I wanted the strain along [001] under uniaxial stress at which FeCoB (Pbcm) has a volume per atom of 8.767 Å³, to within 0.005 Å³. To find it, I ran MACE-MPA-0 in MACE. Runs are possible at -0.75, 0, +0.75 and +1.5 % and at no other settings.

I started at +1.5 %, which gives 8.839 Å³. The result so far is too high. Since stretching a crystal usually gives it more volume, I moved to +0.75 %, which gives 8.804 Å³. From a linear estimate over the last two runs, the target should be near -0.04 %. The nearest setting I can use is 0 %: 8.770 Å³. That is within the tolerance, so the search ends here.